Out of 13 crystals of two elements, which one has a maximum zone-centre phonon frequency without LO shift of 826 cm⁻¹, within 30 cm⁻¹? We calculate maximum zone-centre phonon frequency without LO shift one candidate at a time with PBE+D3 in SIESTA. We already have the mean atomic mass for every candidate, listed below.

| candidate | mean atomic mass (u) |
|---|---|
| SrTe (rock salt) | 107.61 |
| ZnO (wurtzite) | 40.69 |
| ZnTe (P6_222) | 96.49 |
| Bi2Se3 (R-3m) | 130.97 |
| CdSe (wurtzite) | 95.69 |
| BP (wurtzite) | 20.89 |
| InTe (R3m) | 121.21 |
| Lu2O3 (P-3m1) | 79.59 |
| BaO2 (I4/mmm) | 56.44 |
| InTe (P6_3/mmc) | 121.21 |
| SrSe (rock salt) | 83.30 |
| InSe (P6_3/mmc) | 96.90 |
| ZnS (P6_222) | 48.72 |

Earlier results for crystals of two elements show that those with a higher mean atomic mass mostly have a lower maximum zone-centre phonon frequency without LO shift. We can use that to guide the choice. We start with InTe (P6_3/mmc), and its maximum zone-centre phonon frequency without LO shift comes out at 207 cm⁻¹. This is too low. A crystal with a lower mean atomic mass is next. This is ZnO, with a mean atomic mass of 40.69 u. It gives 528 cm⁻¹. Since the result is below the target, we pick BP with its lower mean atomic mass of 20.89 u. That gives 822 cm⁻¹. So the search stops here: this crystal is the one, found after three runs.